Looking through crystals that contain nitrogen for a given density

Using PBEsol in VASP 6.6.1, we calculate the density of 10 crystals that contain nitrogen one by one until a value of 8.37 g/cm³, within 0.30 g/cm³, is found. For every candidate we already know the mean atomic mass, as given in the following table.

```
candidate   structure  mean atomic mass (u)
Sc2AlInN4          C2                 35.97
Zr2Mo3N5        P-6m2                 54.03
Ca3VN3           Cmcm                 30.46
Hf4CN3         I4/mmm                 96.00
LaSc4InN6        C2/m                 43.13
Si2N2O         Cmc2_1                 20.04
HfTi2N3         P-3m1                 52.71
CuWN2        P6_3/mmc                 68.85
Zr2HfTi2N5        R3m                 52.67
Al3Ga2BN6          Cm                 26.27
```

Among crystals that contain nitrogen, a higher mean atomic mass mostly goes with a higher density, as earlier results show. This tells us which candidates to try first.

Starting with Si2N2O, we obtain a density of 2.77 g/cm³. Since the value is too low, we choose Zr2Mo3N5, which has a higher mean atomic mass of 54.03 u. The calculation yields 8.38 g/cm³. This is close enough to the target of 8.37 g/cm³, so this is the crystal we set out to find.